I want to find the strain along [0001] under uniaxial stress at which LaLuO3 (P3m1) has a transverse strain of 0.38 %, within 0.03 %. For this I use PBE in Quantum ESPRESSO. For this question I work with the settings -1.6, -0.8, +0.8 and +1.6 % only, because those are the ones at which a run can be done.

To start, I take -0.8 % and get 0.18 %. The current result is too low. I use the fact that a crystal that is stretched in one direction usually shrinks across it, so -1.6 % is the natural next step. It gives 0.37 %. That meets the target 0.38 % within the tolerance, and I stop.